The task was to find the share of Ir replaced by Pt at which the lattice parameter c of Ti2Co3Ir3 (R-3m) reached 12.86 Å, within 0.01 Å. This was determined with PBEsol calculations in the unnamed plane-wave code. Runs were possible only at 0, 33.3, 66.7 and 100 %.

A first calculation at 66.7 % returned 12.78 Å. Too low. A further run at 33.3 % was made to establish the direction and returned 12.71 Å. Since the step had gone the wrong way, the next run was made at 100 %, giving 12.87 Å. The tolerance was met, and the search ended here.